# Finding the strain along [100] under uniaxial stress that gives FeSi2 (P4/mmm) a target density

We run VASP with PBE at several values of the strain along [100] under uniaxial stress until the density of FeSi2 (P4/mmm) lies within 0.005 g/cm³ of 4.975 g/cm³. The setup permits runs at -1.5, -0.75, 0, +0.75 and +1.5 %. No intermediate or further settings enter the calculation.

The first run, at 0 %, gives 4.954 g/cm³. The current value is too low. Since stretching a crystal usually lowers its density, the search moves to -1.5 %, which gives 5.003 g/cm³. A straight line through the two latest runs points to about -0.64 %. The closest available setting, -0.75 %, returns 4.978 g/cm³. That meets the tolerance, so no further run is needed.